Which of 12 crystals that contain sulfur has a band gap of 1.15 eV, within 0.10 eV? The band gap is calculated for one candidate at a time with HSE06 in VASP 6.6.1. Before these calculations, all structures had been relaxed with PBEsol.

Below, each candidate appears with its known mean atomic mass.

```
candidate     structure  mean atomic mass (u)
Cd4TeSe2S            Pm                    96
Mg2Hg2Te3S         Pmm2                   108
HgSO4            Pmn2_1                    49
Zn2CdS3            Imm2                    57
Pb2SeS             P4mm                   131
BaLa3As3S         P-6m2                   101
MgZn2S3            P3m1                    42
Li2HgSnSe3S          Cm                    75
Pb5Te4S          I4/mmm                   158
AlIn3S4              Cc                    62
Ba3Ta4Pb3S16       C2/m                    87
ZrSnTe2S2            Cc                    88
```

In earlier results for crystals that contain sulfur, those with a higher mean atomic mass were mostly the ones with a smaller band gap. This is used to pick the next candidate. A first calculation, for Zn2CdS3, yields a band gap of 2.88 eV. With the value above the target, Mg2Hg2Te3S is tried next for its higher mean atomic mass of 108 u. The result is 1.19 eV. With this crystal found, the search is complete after two runs.